A target band gap of 2.35 eV, with a tolerance of 0.02 eV, is set for Ga2O3 (C2/m). The required biaxial strain in the (001) plane is located by calculations with PBEsol in Quantum ESPRESSO 7.5. No settings other than -1.2, 0, +1.2 and +2.4 % can be used for runs.

The first run, at 0 %, gives 2.23 eV.

A second run at -1.2 % is needed, because the first value is too low and one run gives no direction. It yields 2.34 eV. The result is close enough to 2.35 eV, so the search is ended. In total, two runs were made.